This search covered 14 crystals that contain tin and sought a degree of spin polarisation near the Fermi level of 40.9 %, within 3.0 %. Each candidate was calculated individually with r2SCAN using VASP.

The previously known mean atomic mass of the candidates is tabulated below.

```
candidate           mean atomic mass (u)
Co2Sn (P6_3/mmc)                      79
Mn2AlGaSn2 (P4mm)                     74
NiCu2SnS4 (I-4)                       54
CuSnO3 (R32)                          46
MnPd2Sn (Heusler)                     97
V6AlSn (Pm-3)                         56
InNi3Pd3Sn (Pmm2)                     91
Co2NiSn (F-43m)                       74
CuSnO3 (R-3)                          46
Sr2RuSnO6 (P4/mmm)                    49
In2CoAu4Sn (Pmm2)                    149
VRh2Sn (I4/mmm)                       94
CoRu2Sn (Heusler)                     95
Ba2RuSnO6 (P4/mmm)                    59
```

Earlier results for crystals that contain tin showed that those with a higher mean atomic mass mostly had a lower degree of spin polarisation near the Fermi level. This trend guided the choice of candidates. The calculation for Co2Sn, the first candidate, yielded 77.2 %. The result exceeded the target, so a candidate with a higher mean atomic mass was calculated next. For MnPd2Sn, with 97 u, the result was 9.3 %. A straight line through the last two results placed the target at a mean atomic mass of about 89 u. Of the remaining candidates, InNi3Pd3Sn came closest, with 91 u, and gave 39.0 %. The result met the target of 40.9 % within the tolerance, and this crystal was taken as the one sought.